Using WC in GPAW, candidates from 10 crystals of space group P3m1 are calculated in turn to find a minimum direct gap of 4.97 eV, within 0.09 eV. These calculations use structures previously relaxed with PBEsol.

Each candidate is listed with its mean atomic mass, which is already known.

| candidate | mean atomic mass (u) |
|---|---|
| CdPbTeSe | 131.55 |
| AlGa3In2P6 | 54.30 |
| GaAlN2 | 31.18 |
| Al2AsP | 39.96 |
| Ga2AsP | 61.34 |
| AlBN2 | 16.45 |
| TiSiC2 | 24.99 |
| AlIn3N4 | 53.43 |
| AlGa5As6 | 68.76 |
| AlGaBP3 | 33.41 |

The choice follows earlier results for crystals of space group P3m1: those with a higher mean atomic mass mostly have a smaller minimum direct gap.

Starting with AlGa3In2P6: 0.78 eV. Since the value is too low, AlBN2 is tried next for its lower mean atomic mass of 16.45 u. It gives 5.03 eV. The search ends here, with this crystal as the answer.